For Si3Sn9O16 (C222), the biaxial strain in the (001) plane is varied until the density reaches 5.859 g/cm³ within 0.030 g/cm³. Each run is a PBEsol calculation in the unnamed plane-wave code. The data set covers -3, -1.5, 0, +1.5 and +3 % and no intermediate settings.

Starting at -3 % gives a value of 6.139 g/cm³. The value so far is too high. Since stretching a crystal usually lowers its density, the next run uses -1.5 %, which gives 5.997 g/cm³.

Following a straight line through the last two points, the target should be reached near 0.0 %. At 0 %, the closest available setting, the result is 5.857 g/cm³. That result is close enough to 5.859 g/cm³, and the search stops after three runs.